## Tuning the density of states near the Fermi level of Ag2I3 (R-3c) by pressure

For Ag2I3 (R-3c), the question was at which pressure its density of states near the Fermi level would equal 1.080 states/eV per atom, to within 0.009 states/eV per atom. Runs with r2SCAN in the unnamed plane-wave code were made to answer it. The calculations were restricted to the settings 0, 1.5, 3 and 4.5 GPa, and no other values were accessible.

A first run was made at 3 GPa and gave 0.951 states/eV per atom.

The value lay below the target, but one run did not indicate the direction of change. A second run at 0 GPa gave 1.080 states/eV per atom. That value was close enough to 1.080 states/eV per atom, and no further runs were made. In total the search took two runs.